### Finding the biaxial strain in the (0001) plane that gives ZrHfMo4N6 (P312) a target mean nearest-neighbour distance

Target: a mean nearest-neighbour distance of 2.198 Å ± 0.001 Å for ZrHfMo4N6 (P312). The setting varied is biaxial strain in the (0001) plane, and each run is an r2SCAN calculation in the unnamed plane-wave code. The available settings are limited to -1, -0.5, 0, +0.5 and +1 %.

A first calculation at −1 % returns 2.189 Å.
The current value is too low, and stretching a crystal usually moves its atoms apart. The search therefore continued with −0.5 %, which produced 2.193 Å.
A straight line through the last two runs reaches the target at about +0.12 %. The nearest available setting is 0 %, which gives 2.198 Å.
This is within the tolerance of the target, so the search ends here.